Among 12 crystals of three elements, the aim is a minimum direct gap of 2.23 eV (tolerance 0.06 eV). Candidates are calculated one by one using PBEsol+D3(BJ) in Quantum ESPRESSO. All structures had been relaxed with PBEsol prior to these calculations. The mean atomic mass of each candidate is already known and listed below.

| candidate | mean atomic mass (u) |
|---|---|
| Al4As3P (Cm) | 45.46 |
| Mg6ZnS7 (R-3m) | 31.12 |
| Al6As5P (P3m1) | 47.29 |
| CaCO3 (R-3c) | 20.02 |
| CsPbBr3 (Pnma) | 115.96 |
| Cd3PbS4 (Amm2) | 84.08 |
| Mg5Cd3S8 (P222) | 44.70 |
| MgCdTe2 (P3m1) | 97.98 |
| Ga3InO6 (Cm) | 42.00 |
| InHO2 (Pmn2_1) | 36.96 |
| Zn3SeS2 (P3m1) | 56.54 |
| Cd3SeS2 (P3m1) | 80.05 |

Prior data on crystals of three elements link a higher mean atomic mass with a smaller minimum direct gap in most cases. This relation directs the search.

Starting with Al4As3P, we obtain a minimum direct gap of 1.68 eV. Too low: the next candidate needs a lower mean atomic mass. InHO2, at 36.96 u, yields 1.98 eV. Linear estimation gives a mean atomic mass of about 29.88 u for the target. Among the candidates left, Mg6ZnS7 lies nearest at 31.12 u, and its result is 2.22 eV. No further candidates need to be examined, since this crystal meets the tolerance.